Among 11 crystals with the cubic perovskite structure, one with a lattice parameter a of 5.619 Å to within 0.080 Å was sought. Candidates were calculated one at a time with r2SCAN+D3(BJ) in VASP. The table that follows gives the mean atomic mass of each candidate, known in advance.

```
candidate  mean atomic mass (u)
CsPbCl3                   89.29
CsCdF3                    60.46
CsPbI3                   144.16
LaAlS3                    52.41
CsPbF3                    79.42
SiPbO3                    56.66
CsCaBr3                   82.54
CsPbBr3                  115.96
CsSrF3                    55.50
LaAlO3                    42.78
BaSnO3                    60.81
```

Earlier results for crystals with the cubic perovskite structure show that those with a higher mean atomic mass mostly have a larger lattice parameter a. This trend guided the choice of candidates.

1. First in line is LaAlS3, yielding 4.636 Å.
2. Since the value falls short, a candidate with a higher mean atomic mass comes next. That is CsPbCl3 (89.29 u), which gives 5.630 Å.

This matches 5.619 Å within the tolerance, and the search ends with this crystal.